The aim is to find the biaxial strain in the (10-10) plane at which Cs3AgO (P6_3/mmc) reaches a density of 4.82 g/cm³, to within 0.01 g/cm³. We use MACE-MPA-0+D3(BJ) calculations, run in MACE. The settings we can compute are limited to -3, -2, -1 and 0 %.

We start at 0 %, which gives 4.59 g/cm³. So far the result is too low. We know that stretching a crystal usually lowers its density, and that points the search toward −2 %. The run with −2 % gave 4.74 g/cm³. A straight line through the last two runs reaches the target at about −3.1 %. The nearest available setting is −3 %, which gives 4.82 g/cm³. That falls within the tolerance, which finishes the search after three runs.